# Which thickness of a film with (110) faces brings the mean nearest-neighbour distance of SnS2 (I-42d) to a set value

At which thickness of a film with (110) faces does SnS2 (I-42d) have a mean nearest-neighbour distance of 2.341 Å, within 0.001 Å? To find out, we run PBEsol calculations in GPAW at several settings. Here the available settings are 7.8, 9.7, 11.7 and 13.6 Å, and results exist for no others.

At 11.7 Å, the first run gives a value of 2.363 Å. This is too high, and with a single run it is not clear which way to go, so a second run is made at 13.6 Å. It gives 2.370 Å.

That step went the wrong way, so the next run is at 9.7 Å, in the opposite direction, and gives 2.354 Å. The last step went the right way but not far enough, so the next run is at 7.8 Å, further on. It gives 2.341 Å. Since this lies within the tolerance of the target value, we stop here, having made four runs in total.